Finding the pressure that gives HfO2 (Pnma) the wanted effective electron mass

Using PBE in Quantum ESPRESSO, we look for the pressure at which the effective electron mass of HfO2 (Pnma) equals 0.928 mₑ to within 0.007 mₑ. Keep in mind that calculations are available only at 0, 1.5, 3 and 4.5 GPa, so the answer has to be one of these settings.

The calculation at 1.5 GPa comes out at 0.950 mₑ.

Since the result lies above the target and a single run shows no trend, we add a run at 3 GPa. It gives 0.916 mₑ. The search ends without a match. The neighbouring settings 1.5 GPa and 3 GPa give results on either side of 0.928 mₑ, and both fall outside the tolerance. Of the two, 3 GPa comes closest, at 0.916 mₑ. Interpolating linearly between them puts the target at about 2.5 GPa.